## Finding the strain along [0001] under uniaxial stress at which PtMoS4 (P-3m1) reaches a target density

To find the strain along [0001] under uniaxial stress at which the density of PtMoS4 (P-3m1) is 6.633 g/cm³, within 0.010 g/cm³, I ran a series of calculations with PBE+D3(BJ) in GPAW. I should add that I can only run the calculations at -2, -1, 0, +1 and +2 % and at nothing in between.

To begin with I tried +1 %, which gave 6.574 g/cm³. The value so far was too low, and since stretching a crystal usually lowers its density, the next setting had to lie on the side that corrects this. I chose -1 %, which gave 6.682 g/cm³. From a linear estimate based on the last two runs, the target should lie near -0.1 %, so I went to the nearest available setting, 0 %, and got 6.627 g/cm³. Since this lies within the tolerance, the search was complete after three runs.